**Setting the lattice parameter a of SrS (rock salt) by variation of pressure**

Target: lattice parameter a of SrS (rock salt) equal to 5.912 Å, within 0.010 Å. The pressure needed is found from r2SCAN calculations in VASP. Calculations can be carried out at 0, 2, 4, 6 and 8 GPa and at no other settings.

Run 1, at 0 GPa: 6.049 Å. Result so far: too high. It is known that pressure usually shortens the lattice parameters. Accordingly, 2 GPa was run next and gave 5.977 Å. By a straight line through the two latest results, the target lies at about 3.8 GPa. The run at 4 GPa, nearest to it, gives 5.916 Å. This meets the target of 5.912 Å within the tolerance. No further runs were made.

The runs described above are tabulated below in order of execution.

```
pressure (GPa)  a (Å)
0               6.049
2               5.977
4               5.916
```